## Formation energy across crystals of space group P6_3mc that contain oxygen: finding a suitable candidate

The task is to find which of 13 crystals of space group P6_3mc that contain oxygen has a formation energy of -1.6538 eV/atom, within 0.0700 eV/atom. The formation energy is computed with PBEsol in Quantum ESPRESSO, one candidate at a time.

The table below gives the known mean atomic mass of each candidate.

| candidate | mean atomic mass (u) |
|---|---|
| SiSn6O8 | 58 |
| BaPtO3 | 76 |
| Ti3NbO8 | 30 |
| MgSn4O5 | 58 |
| SiGeO4 | 27 |
| TiSiO4 | 23 |
| MgZn2O3 | 34 |
| BaReO3 | 74 |
| RePbO3 | 88 |
| BaNiO3 | 49 |
| SiPb6O8 | 93 |
| SiGe6O8 | 39 |
| LiCoO2 | 24 |

We rely on a trend seen earlier for crystals of space group P6_3mc that contain oxygen: where the mean atomic mass is higher, the formation energy is mostly higher as well. This helps decide which candidate comes next.

We start with BaReO3. It gives -2.0129 eV/atom. The result falls short, so we pick RePbO3, with a higher mean atomic mass of 88 u. Its result is -1.1528 eV/atom. A straight line through the last two results suggests a mean atomic mass near 80 u. BaPtO3, at 76 u, is the nearest remaining candidate and yields -1.6090 eV/atom. This is close enough to the target, and the search among the candidates ends here after three runs.